In this exercise, we look for the biaxial strain in the (001) plane at which AgAuHg2 (Pmm2) has a Fermi velocity of 12.4 ×10⁵ m/s, to within 0.1 ×10⁵ m/s. The calculations use PBEsol in SIESTA. Keep in mind that runs exist for -2.25, -1.5, -0.75 and 0 % only.

Our first run is at -0.75 %. The result is 11.6 ×10⁵ m/s. The result is too low, but a single run cannot tell us which way to move. A second run at 0 % gives 11.2 ×10⁵ m/s. A linear estimate based on the last two runs points to about -2.25 %. We take the nearest available setting, -2.25 %, which gives 12.6 ×10⁵ m/s. Since the results at -2.25 % and -0.75 % bracket the target, we try -1.5 %, which lies between them, and get 12.1 ×10⁵ m/s. The target of 12.4 ×10⁵ m/s sits between the results for -2.25 % and -1.5 %, but no setting lies between these two, and neither result is within the tolerance. The closest is -2.25 %, with 12.6 ×10⁵ m/s. A straight line through both results hits the target at about -1.95 %.